Calculations with r2SCAN in VASP 6.6.1 were used to find the biaxial strain in the (001) plane that brings the Fermi velocity of TiTaN2 (P4/mmm) to 8.29 ×10⁵ m/s within 0.03 ×10⁵ m/s. The computed settings are restricted to 0, +0.8, +1.6 and +2.4 %.

The search starts at +0.8 %, with a result of 8.66 ×10⁵ m/s. Too high. With only one run, the direction is unknown, so +1.6 % was tried next. The result is 8.47 ×10⁵ m/s. Drawing a straight line through the last two points places the target at about +2.36 %. The run at +2.4 %, the nearest available setting, gives 8.27 ×10⁵ m/s. This meets the target within the tolerance, so the search terminates.